Which biaxial strain in the (0001) plane gives W2MoO9 (P-3m1) a density of 5.940 g/cm³, within 0.007 g/cm³? Runs with PBE in VASP 6.6.1 are used to find it. Runs are available only at 0, +1, +2 and +3 %.

Starting at 0 %, the calculation gives 5.990 g/cm³.

The last result was too high. The next setting was chosen on the side indicated by a known effect. That effect is that stretching a crystal usually lowers its density. With +1 %, the value is 5.940 g/cm³.

The search finished after two runs. The last result is within the tolerance.